Finding a crystal with a chosen effective electron mass among crystals of three elements

Among 10 crystals of three elements, we want the one that reaches an effective electron mass of 0.093 mₑ, within 0.020 mₑ. We compute the effective electron mass with optB88-vdW in CP2K 2026.2, one crystal after another. The structures we start from come out of an earlier relaxation with r2SCAN+D3(BJ), not with the method used here. From earlier calculations we already have the band gap of each candidate, and we put them in a table.

| candidate | structure | band gap (eV) |
|---|---|---|
| CaPbF4 | P4/nmm | 4.13 |
| W3Se2S4 | Cm | 0.99 |
| Ga5InTe6 | Cm | 0.89 |
| Ga3InSe4 | Cm | 0.62 |
| Sb2S2O | C2/m | 1.18 |
| HfSnS4 | P-3m1 | 1.08 |
| Zr2HfS6 | P-3m1 | 0.90 |
| BaPbF4 | P4/nmm | 4.24 |
| WAsBr | P6_3mc | 0.67 |
| SrPbF4 | P4/nmm | 4.20 |

Among crystals of three elements, a larger band gap mostly goes with a larger effective electron mass, judging by earlier results. That guides our choice here.

We try SrPbF4 first and find 0.621 mₑ. The result is above the target, so we go for a smaller band gap. With Ga3InSe4, at 0.62 eV, we get 0.101 mₑ. This crystal fits 0.093 mₑ, and the search ends here after two runs.